The aim was a density of states near the Fermi level of 0.565 states/eV per atom for TaN (WC type), to within 0.010 states/eV per atom, by adjusting the thickness of a film with (11-20) faces. The calculations used PBE in CP2K. Structural relaxation was carried out separately, with PBEsol, prior to these calculations. The available settings are limited to 4.4, 5.9, 7.3 and 8.8 Å, so the answer has to be taken from among these.

At 8.8 Å, the calculation gives 0.504 states/eV per atom. Since the starting point was an extreme setting and the result was too low, the search can only move in one direction. The next candidate is 7.3 Å, and it yields 0.529 states/eV per atom.

Since the previous step helped but did not suffice, 5.9 Å was tried next and gave 0.565 states/eV per atom. That is close enough to the target of 0.565 states/eV per atom, and the search concludes after three runs.